The question here is which of the 13 crystals of space group P3m1 that contain phosphorus comes to a density of 4.3 g/cm³, to within 0.1 g/cm³. Calculations are done one candidate at a time, with PET-MAD-S 1.6+D3(BJ) in UPET 0.3.1.

The mean atomic mass of each candidate is already known and is listed below.

```
candidate   mean atomic mass (u)
Al2PN                       24.7
In6As5P                     91.2
Al5GaP6                     32.5
Al2GaP3                     36.1
Al6As5P                     47.3
AlGa2In3P6                  58.1
Al2InAsP2                   50.9
Al2InP2N                    40.8
GaAlP2                      39.7
AlInAsP                     61.9
Ga6As5P                     68.7
GaBPN                       31.4
Ga2AsP                      61.3
```

For crystals of space group P3m1 that contain phosphorus, earlier results link a higher mean atomic mass to a higher density in most cases, so candidates were chosen with this in mind.

Starting with Al2InP2N, the calculated density is 3.7 g/cm³. To bring the value up, a candidate with a higher mean atomic mass is needed. Al2InAsP2, whose mean atomic mass is 50.9 u, gives 3.7 g/cm³. The value is below the target, so AlInAsP is chosen for its higher mean atomic mass of 61.9 u. Its result is 4.3 g/cm³. The result lies within the tolerance, which makes this the crystal being looked for.